## Finding a chosen formation energy among crystals that contain gold

Target: a formation energy of -1.9618 eV/atom, within 0.0400 eV/atom, for one of 12 crystals that contain gold. Calculations are done one at a time with SevenNet-0 in SevenNet.

Candidates with their known mean atomic mass:

```
candidate     structure  mean atomic mass (u)
K2AuF4             C2/m                    50
CoCuAuPt           Pmm2                   129
Zr6CuAu2           C2/m                   112
MgAu4Sn           F-43m                   155
Au5HgSbO6         P-31c                   108
LaAu               Cmcm                   168
GaCd2AuO4          Aem2                    69
AuPt3        Cu3Au type                   196
LaCuAuGe2         I-4m2                   109
In6Co2CuAu3        P2/m                   122
AlAuPd6          P4/mmm                   108
AlAuS2         P6_3/mmc                    72
```

Guide for the choice: in earlier results for crystals that contain gold, mean atomic mass and formation energy mostly rise together.

Starting with CoCuAuPt, the formation energy comes out at 0.0328 eV/atom. The result is above target. Next comes K2AuF4, whose mean atomic mass is lower at 50 u, and it gives -1.9454 eV/atom. It meets the target of -1.9618 eV/atom. This is the crystal sought.